The shear strain between [001] and [110] is to be found at which NaNbO3 (P4mm) has a mean nearest-neighbour distance of 1.986 Å, within 0.002 Å. Calculations are done with HSE06 in VASP. Calculations are possible at 0, +1.8, +3.6 and +5.4 % and at no other setting.

A first run at 0 % gives 2.022 Å.

An extreme setting was used first and produced a result above the target. Only one side of the range is left to search. +3.6 % gave 1.991 Å.

Progress was made in the right direction, but more is needed. A run at +5.4 % gives 1.986 Å.

This is close enough to the target. The search was completed in three runs.

A summary of every run is given below, in the order of execution.

```
strain (%)  mean nearest-neighbour distance (Å)
0                                         2.022
3.6                                       1.991
5.4                                       1.986
```